# Electron affinity of HgS (zinc blende) as a function of thickness of a film with (110) faces

For HgS (zinc blende), the thickness of a film with (110) faces is sought at which the electron affinity equals 4.67 eV, within 0.02 eV. Calculations with PBEsol, carried out in VASP, provide the answer. Calculations can be performed only at the following settings: 6.2, 8.3, 10.4 and 12.5 Å.

The search begins at 10.4 Å, where the value obtained is 5.01 eV. Being too high, this value calls for a second run, since the direction of change cannot be inferred from one result. At 12.5 Å the value is 5.10 eV.

The last step went in the wrong direction, so the next run is made on the other side, at 8.3 Å. It gives 4.83 eV. Although the change moved toward the target, it fell short, so the search proceeds further, to 6.2 Å. The result there is 4.67 eV. This value lies within the tolerance, so no further runs are needed.